We search among 9 crystals of three elements for a crystal with a heat capacity at 300 K of 22.8 J/(K·mol of atoms), within 0.1 J/(K·mol of atoms). We calculate the heat capacity at 300 K for one candidate at a time with PBEsol in VASP. For each candidate, the mean nearest-neighbour distance is known from earlier calculations, as the following table shows.

| candidate | structure | mean nearest-neighbour distance (Å) |
|---|---|---|
| MgInAg2 | Heusler | 2.874 |
| ScGaN2 | R-3m | 2.163 |
| NbRuSi | half-Heusler | 2.535 |
| Mg8Si3Ge | Pm-3m | 2.740 |
| La3PbTe4 | Pm-3m | 3.212 |
| AlGaNi2 | Heusler | 2.482 |
| CaMoS4 | I4_1/a | 2.311 |
| MgPtSb | half-Heusler | 2.716 |
| SrRh2P2 | I4/mmm | 2.514 |

Among crystals of three elements, earlier results indicate that the mean nearest-neighbour distance and the heat capacity at 300 K mostly rise together, with a larger mean nearest-neighbour distance pointing to a higher heat capacity at 300 K. This guides the search. MgPtSb comes first, with a calculated heat capacity at 300 K of 24.4 J/(K·mol of atoms). A smaller mean nearest-neighbour distance should lower the result, so we calculate AlGaNi2, with 2.482 Å, and find 23.9 J/(K·mol of atoms). This is too high, so we turn to a crystal with a smaller mean nearest-neighbour distance: CaMoS4, with a mean nearest-neighbour distance of 2.311 Å, gives 22.8 J/(K·mol of atoms). The value matches the target of 22.8 J/(K·mol of atoms) within the tolerance, so this crystal ends the search after three runs.